**GaAlAs2 (P-4m2) and biaxial strain in the (110) plane: a step-by-step search for a wanted minimum direct gap**

Our question is at what biaxial strain in the (110) plane the minimum direct gap of GaAlAs2 (P-4m2) reaches 1.76 eV, allowing a tolerance of 0.02 eV. To answer it, we run calculations with HSE06 in VASP. Before these calculations, the crystal structures had already been relaxed with a different method, PBEsol. Only -1.2, 0, +1.2 and +2.4 % are available as settings for the runs, and any answer must be chosen from among them.

To get started, we calculate at 0 % and obtain 1.90 eV. This is too high, but from a single run we cannot yet tell which way to go, so we make a second run at +2.4 %. It gives 1.58 eV. Using a straight line through the last two points, we estimate that the target lies at about +1.0 %. The run at +1.2 %, the nearest available setting, yields 1.75 eV. With 1.75 eV at +1.2 %, we have reached the target of 1.76 eV. The search took three runs.